## What biaxial strain in the (010) plane gives Si2GeSnO8 (Pm) the in-plane stress we want?

We want the biaxial strain in the (010) plane at which Si2GeSnO8 (Pm) has an in-plane stress of -4.44 GPa, to within 0.80 GPa, and we find it with PBE calculations in GPAW. The possible settings are -2, -1, +1 and +2 %. Runs at other values are not an option.

The search opens at +1 %, with a result of 3.62 GPa.

Physics gives a clear hint here, since more stretching needs more tensile stress. As the value so far is too high, the next step is -2 %, which yields -8.64 GPa.

The last two runs, joined by a straight line, reach the target at roughly -1.0 %. So the next run is at -1 %, the nearest setting available, giving -4.09 GPa.

That is close enough, and the search ends.